### Finding a target maximum zone-centre phonon frequency without LO shift among crystals that contain barium

Candidates are 13 crystals that contain barium. Want maximum zone-centre phonon frequency without LO shift at 109.79 cm⁻¹, within 20.00 cm⁻¹. SevenNet-0 in SevenNet 0.13.0, one at a time. Earlier calculations give the volume per atom of each candidate. They are listed below.

```
candidate             volume per atom (Å³)
Ba2SrCaAg4Bi4 (C2/m)                 31.62
Ba2NbSnO6 (P4/mmm)                   14.79
BaHf2SnO6 (I-42m)                    14.42
BaSrZrNbO6 (P4mm)                    14.58
BaSr2Nb3O9 (P-3m1)                   13.90
Ba2CaTi3O9 (P4/mmm)                  12.68
BaZrN2 (R-3m)                        16.27
Ba2LiAlO4 (P4/mmm)                   15.56
BaAl2AuGe (I4mm)                     22.96
BaSn2PbO6 (P4/mmm)                   14.38
BaNa3LuSe4 (P-43m)                   34.64
BaCaSn2O6 (P4/mmm)                   14.05
BaSrTa2O6 (Fm-3m)                    13.82
```

Earlier results on crystals that contain barium: as the volume per atom rises, the maximum zone-centre phonon frequency without LO shift mostly falls. A larger volume per atom usually means a lower maximum zone-centre phonon frequency without LO shift. This guides which candidate to try.

First candidate: BaAl2AuGe. Maximum zone-centre phonon frequency without LO shift: 251.26 cm⁻¹. Over target, so larger volume per atom next. Candidate Ba2SrCaAg4Bi4, volume per atom 31.62 Å³. Result: 121.45 cm⁻¹. This crystal is the one we wanted. Search done after two runs.